## Screening of lead-doped crystals for a target substitution energy

This section searches 10 lead-doped crystals for one with a substitution energy of 0.886 eV to within 0.060 eV, calculating the substitution energy of each candidate in turn with PET-OMat-S+D3(BJ) in UPET 0.3.1. Values of the change in volume per atom from earlier calculations are given for each candidate in the table below.

| candidate | crystal structure | defect | change in volume (%) |
|---|---|---|---|
| AlInP2 | Cm | Pb-doped, cell of 32 atoms | 2.2 |
| GaIn3Se4 | P3m1 | Pb-doped, cell of 32 atoms | 2.0 |
| Sc2AlGaO6 | R3 | Pb-doped, cell of 40 atoms | 5.4 |
| GaInSe2 | P3m1 | Pb-doped, cell of 32 atoms | 2.0 |
| GaInCu2S4 | I-4 | Pb-doped, cell of 32 atoms | 4.8 |
| Rb2SnBr6 | Fm-3m | Pb-doped, cell of 36 atoms | 0.7 |
| NaSrIn3P4 | P-43m | Pb-doped, cell of 36 atoms | 3.0 |
| Ga3InTe4 | P3m1 | Pb-doped, cell of 32 atoms | 1.7 |
| MgGaInO4 | R3m | Pb-doped, cell of 28 atoms | 2.4 |
| Sb2Te3 | R-3m | Pb-doped, −1% biaxial strain in the (0001) plane, cell of 35 atoms | 0.2 |

The selection uses a trend seen in earlier results for lead-doped crystals: a larger change in volume per atom mostly comes with a higher substitution energy.

First, Pb-doped Sb2Te3 is calculated, giving -0.447 eV.

The value is below the target. The next candidate, Pb-doped Ga3InTe4, has a larger change in volume per atom (1.7 %) and gives 0.926 eV.

This meets the target within the tolerance, and the search among the crystals ends here.